Band gap of Li2Se (antifluorite) as a function of pressure

This section determines, by PBEsol calculations in VASP, the pressure for which the band gap of Li2Se (antifluorite) is 2.77 eV, within 0.01 eV. The admissible settings for a run are limited to 0, 1.5, 3 and 6 GPa.

At 0 GPa, the first run yields 2.81 eV. At the limit of the range the value obtained was higher than required. The search therefore moves inward to 1.5 GPa, for which the calculation gives 2.77 eV. This satisfies the tolerance. In total the search comprised two runs.